To identify which of 14 lithium vacancies has a defect formation energy of 1.26 eV within 0.20 eV, we calculate the candidates one at a time with PBEsol in the unnamed plane-wave code.

The table below lists the outward shift of the neighbours of each candidate from earlier calculations.

```
candidate    crystal structure                                                            defect  mean outward shift of neighbours (Å)
Li5BrCl4                I4/mmm                       Li vacancy (next to 6 Cl), cell of 49 atoms                                 0.102
Li2MnO3                   C2/m                        Li vacancy (site 2 of 3), cell of 35 atoms                                 0.043
LiH                  rock salt                                      Li vacancy, cell of 53 atoms                                 0.124
Li5TaO5                   C2/m                        Li vacancy (site 1 of 3), cell of 32 atoms                                 0.115
LiTiO2                    R-3m                                      Li vacancy, cell of 27 atoms                                 0.084
NaLiNb2O6                   R3                                      Li vacancy, cell of 39 atoms                                 0.115
Li2TaNbO6                   R3                        Li vacancy (site 1 of 2), cell of 39 atoms                                 0.109
Na3Li3CdBr8               C2/m                        Li vacancy (site 2 of 2), cell of 29 atoms                                 0.187
Li3BiO4                   P2/c                        Li vacancy (site 2 of 3), cell of 31 atoms                                 0.119
Li4MgHg2Ge                 R3m  Li vacancy (next to 3 Ge, 4 Hg, 4 Li and 3 Mg), cell of 31 atoms                                -0.047
NaLiTaNbO6                  R3                                      Li vacancy, cell of 39 atoms                                 0.092
LiMnAs                  P4/nmm                                      Li vacancy, cell of 23 atoms                                 0.008
Li                         bcc                                      Li vacancy, cell of 53 atoms                                -0.197
Li2BrCl                   P3m1              Li vacancy (next to 1 Br and 3 Cl), cell of 35 atoms                                 0.090
```

We rely on earlier results for lithium vacancies, in which a larger outward shift of the neighbours mostly accompanies a higher defect formation energy, to select among the candidates. The search begins with the Li vacancy in Li2BrCl, which yields 4.77 eV. Being above the target, this points to a crystal with a smaller outward shift of the neighbours, and the Li vacancy in Li4MgHg2Ge, at -0.047 Å, yields 1.02 eV. A linear estimate from the last two points suggests an outward shift of the neighbours near -0.038 Å. The closest remaining candidate is the Li vacancy in LiMnAs, at 0.008 Å, giving 1.34 eV. This crystal is the one sought, and the search ends.